A search for a target lattice parameter a of ZrHfCl8 (P2) by adjusting the pressure

The question here is which pressure brings the lattice parameter a of ZrHfCl8 (P2) to 6.002 Å within 0.020 Å. It is answered with MACE-MPA-0+D3(BJ) calculations in MACE. At settings other than 0, 2, 4 and 8 GPa, no runs could be done.

We start at 0 GPa, which gives 6.248 Å. Up to this point the value was too high. It is known that pressure usually shortens the lattice parameters, so the search moved to 2 GPa and obtained 6.095 Å. From a straight line through the last two runs, the target should be reached near 3.2 GPa. The run at 4 GPa, the nearest available setting, gives 5.991 Å. The difference from the target is within the tolerance, and the search was complete after three runs.

The complete set of runs, in the order in which they were made, is shown in the table below.

```
pressure (GPa)  a (Å)
0               6.248
2               6.095
4               5.991
```